## Minimum direct gap of AlIn5P6 (Cm) as a function of strain along [001] under uniaxial stress

For AlIn5P6 (Cm), the minimum direct gap depends on strain along [001] under uniaxial stress. Which value gives 1.614 eV, within 0.005 eV? HSE06@PBE calculations in GPAW 26.7.0 decide. All structures come from an earlier relaxation with PBEsol. Each run must use one of the listed settings. These are -3, -2, -1 and 0 %.

First try: 0 %. This gives 1.718 eV.

Because the first run sat at the end of the range and came out too high, only one side can be searched. -1 % is tried next. It yields 1.697 eV.

Right direction, too short a step. We go on to -2 % and get 1.662 eV.

Next comes a linear estimate. The last two runs point to about -3.4 %. At -3 %, the closest setting, the result is 1.617 eV.

It meets the tolerance. In total the search took four runs.

For reference, every run is listed below in sequence.

```
strain (%),minimum direct gap (eV)
0,1.718
-1,1.697
-2,1.662
-3,1.617
```